## Finding the biaxial strain in the (010) plane that gives LaBi2 (Cmce) the volume per atom we want

Suppose we want the volume per atom of LaBi2 (Cmce) to be 31.286 Å³, give or take 0.100 Å³. What biaxial strain in the (010) plane is needed? Calculations with PBEsol, using VASP, will tell us. You cannot pick any setting you like, though. A run can be carried out at -2, -1, 0, +1 and +2 % only.

Starting at 0 %, we obtain 31.798 Å³.

With the value currently too high, we can use the fact that stretching a crystal usually gives it more volume. This points us to −1 %, which gives 31.326 Å³.

This lies within the tolerance, so the search is finished after two runs.